At which biaxial strain in its plane does the film height of GeSnPCl (single layer) come to 8.46 Å, within 0.01 Å? This was answered with rev-vdW-DF2 calculations in CP2K. Runs were possible only at 0, +0.75, +1.5 and +2.25 %.

Run 1 was made at 0 % and gave 8.49 Å.

Since the opening run sat at the edge of the available settings and came out too high, only one direction was left to search. +0.75 % followed and returned 8.46 Å.

That met the target of 8.46 Å within the tolerance, which closed the search.